The minimum optical phonon frequency of MgSiAs2 (I-42d) should come to 75.57 cm⁻¹, within 0.20 cm⁻¹. The biaxial strain in the (001) plane that achieves this is sought with LDA in VASP 6.6.1. At -3, -1.5, 0, +1.5 and +3 % a run is possible, and at no other setting.

At +1.5 %, the first result is 74.81 cm⁻¹.
Too low so far. With a single point the direction is unknown, so -1.5 % is tried next, giving 69.26 cm⁻¹.
That moved away from the target. On the other side, at +3 %, the value is 76.06 cm⁻¹.
The search ends without a match. Between the neighbouring settings +1.5 % and +3 % the target of 75.57 cm⁻¹ is crossed, yet both results miss the tolerance. +3 % comes closest, at 76.06 cm⁻¹. Linear interpolation puts the target near +2.4 %.